For TiO2 (P4_2/mnm), the density should reach 4.203 g/cm³, within 0.010 g/cm³. The task is to find the biaxial strain in the (001) plane at which this happens. Each run is a PBE calculation in GPAW 26.7.0. Results can be computed for -1.2, 0, +1.2 and +2.4 %, but not for any other setting.

At +2.4 %, the first run gives 3.991 g/cm³. So far the result is too low. Since stretching a crystal usually lowers its density, the next setting should be +1.2 %. The run with +1.2 % gives 4.060 g/cm³.

I drew a straight line through the last two results. It meets the target at about -1.3 %. The nearest setting is -1.2 %, which gives 4.196 g/cm³. This value is close enough to 4.203 g/cm³. No further runs are needed.